The mean nearest-neighbour distance across crystals of space group P3m1 and a match to the target

My goal was to find, among 11 crystals of space group P3m1, one whose mean nearest-neighbour distance comes to 2.5906 Å within 0.0200 Å. I ran PBEsol calculations in GPAW for one candidate at a time.

These are the candidates, each with its known mean atomic mass:

```
candidate  mean atomic mass (u)
SrZn2SbAs                 83.01
AlIn2AsN2                 59.93
Cd2PI                     95.67
HfNbCN                    74.35
CoNiSeS                   57.16
CaCd2BiAs                109.76
ZrVN2                     42.55
AlMo                      61.47
AlB2Sb2As                 61.17
Si3Sn5                    84.73
Ge5C                      62.53
```

The choice was guided by earlier results on crystals of space group P3m1: those with a higher mean atomic mass mostly also have a larger mean nearest-neighbour distance. I began with CaCd2BiAs and found a mean nearest-neighbour distance of 2.8540 Å. That was too high. I tried Cd2PI next, with a mean atomic mass of 95.67 u, which is lower, and found 2.5878 Å. So this one fits, and I did not need to look further.